### Selecting from sheets that contain hafnium on the basis of band gap

Which of 10 sheets that contain hafnium has a band gap of 2.3 eV, within 0.1 eV? To answer this, the band gap is calculated candidate by candidate at the optB88-vdW level using CP2K.

The table below gives the mean nearest-neighbour distance of each candidate, taken from previous calculations.

| candidate | form | mean nearest-neighbour distance (Å) |
|---|---|---|
| Hf2TiS6 | single layer | 2.49 |
| HfSnO3 | single layer | 2.10 |
| Zr2HfTiSe8 | single layer | 2.64 |
| HfNCl | 2 layers | 2.27 |
| HfSnTe4 | single layer | 2.92 |
| HfSnSe2S2 | single layer | 2.58 |
| ZrHfSnSe6 | single layer | 2.67 |
| HfSiTe | single layer | 2.78 |
| ZrHfS4 | 3 layers | 2.55 |
| Hf3Se5S | 2 layers | 2.63 |

Previous results for sheets that contain hafnium reveal an inverse correlation: those with a larger mean nearest-neighbour distance mostly exhibit a smaller band gap. This informs the order of evaluation. The initial calculation, for HfSnTe4, returns a band gap of 0.0 eV. The result is below the target, so ZrHfS4, with a smaller mean nearest-neighbour distance of 2.55 Å, is calculated next and gives 1.1 eV. The last two results, joined by a straight line, point to a mean nearest-neighbour distance of about 2.15 Å. Among the candidates left, HfSnO3 is nearest, with 2.10 Å, and gives 3.7 eV. A linear estimate based on the two latest results gives a mean nearest-neighbour distance of about 2.34 Å. The closest remaining crystal, HfNCl (2.27 Å), yields 2.3 eV. The target is reproduced within the tolerance, and this crystal is accordingly selected.